# Nb2VNi (Ama2): finding the strain along [010] under uniaxial stress that gives a wanted uniaxial stress

The aim here is to find the strain along [010] under uniaxial stress at which Nb2VNi (Ama2) has a uniaxial stress of -3.243 GPa, to within 0.300 GPa. The runs were done with HSE06 in the unnamed plane-wave code. Bear in mind that we can only look at -1.6, -0.8, +0.8 and +1.6 %, since those are the settings for which runs can be done here.

The first run, at +0.8 %, gives 1.538 GPa.

The value so far is too high. Since more stretching needs more tensile stress, the next setting to try is -0.8 %, which gives -1.536 GPa.

A straight line through the last two runs reaches the target at about -1.69 %. The nearest available setting is -1.6 %, which gives -3.068 GPa.

That meets the target within the tolerance, which ends the search after three runs.

The runs described in this entry are summarised below, in the order in which they were run.

```
strain (%)	uniaxial stress (GPa)
0.8	1.538
-0.8	-1.536
-1.6	-3.068
```